We sought, among 13 crystals that contain tin, a crystal with a minimum direct gap of 1.288 eV to within 0.050 eV. Candidates were calculated one after another with PBEsol+D3(BJ) using GPAW. The structures entering these calculations had been optimized with PBE+D3(BJ).

Below, each candidate is listed together with its known mean atomic mass.

```
candidate  structure  mean atomic mass (u)
BaSnF4        P4/nmm                 55.34
Sn3SeS5         P3m1                 66.16
ZnSnO2        P4/nmm                 54.02
Sn2SeS3       Pmc2_1                 68.76
SnPbP2           R3m                 96.96
SnSeS         P2_1/m                 76.58
SnS2          P6_3mc                 60.94
Sn2SeS3           Cm                 68.76
SnPbSbP          R3m                119.66
SnSe2      CdI2 type                 92.22
SnO           Pmn2_1                 67.35
SnSeS         P6_3mc                 76.58
ZnSnO2          P4mm                 54.02
```

Among crystals that contain tin, a higher mean atomic mass has mostly been found together with a smaller minimum direct gap in earlier results, and the selection of candidates was guided accordingly. We began with BaSnF4, for which the minimum direct gap is 3.461 eV. Since the result is too high, SnPbSbP, whose mean atomic mass is higher at 119.66 u, was calculated next, giving 0.629 eV. Linear estimation from the two most recent results points to a mean atomic mass of about 104.69 u. Among the remaining crystals, SnPbP2, with 96.96 u, is closest and gave 0.635 eV. As the result falls short of the target, we turned to a crystal with a lower mean atomic mass, namely SnSeS (P2_1/m) (76.58 u), which yields 0.845 eV. To raise the result, we selected a crystal with a lower mean atomic mass: Sn3SeS5, at 66.16 u. Its calculation yields 1.118 eV. Fitting a straight line to the last two points, the target corresponds to a mean atomic mass near 59.67 u. SnS2, at 60.94 u, is the nearest candidate left and yields 1.390 eV. With the target set at 1.288 eV, the search did not yield a matching crystal. The rule applied throughout, together with the results obtained, constrains the mean atomic mass of the wanted crystal to lie between 60.94 u and 66.16 u. None of the candidates not yet examined falls in this window, and the best approximation remains SnS2, with 1.390 eV.